Which of 12 crystals of space group R-3 has a volume per atom of 12.9 Å³, within 0.3 Å³? The volume per atom is calculated with r2SCAN in VASP 6.6.1 for one candidate at a time.

Candidates, with mean atomic mass as already known:

| candidate | mean atomic mass (u) |
|---|---|
| MnGeO3 | 35.11 |
| NiPt3As8 | 103.61 |
| La2CdNiO6 | 54.49 |
| NaLa2FeO6 | 45.26 |
| LuInO3 | 67.56 |
| MgSnO3 | 38.20 |
| MgMn4S6 | 39.67 |
| ScCu3Se3 | 67.50 |
| NbCuO3 | 40.89 |
| C | 12.01 |
| LuScO3 | 53.58 |
| SiSn3O8 | 42.68 |

Guide for the choice: in earlier results on crystals of space group R-3, those with a higher mean atomic mass mostly had a larger volume per atom.

1. The search begins with MnGeO3, which gives 10.4 Å³.
2. The value is too low. LuScO3, with a higher mean atomic mass of 53.58 u, comes next and gives 12.8 Å³.

This crystal is the one sought. Search complete.